The goal is a lattice parameter a of 4.10 Å for Mg3PbS4 (R3m), within 0.01 Å, by adjusting the pressure. The runs below were done with MACE-MPA-0 in MACE 0.3.16. Of all the settings one might want, only 0, 1, 2, 3 and 4 GPa can actually be computed.

I started at 2 GPa, which gives 4.03 Å.

The value so far is too low. Since pressure usually shortens the lattice parameters, the next setting to try is 0 GPa, which gives 4.10 Å. That is within tolerance of the target, so the search stops here.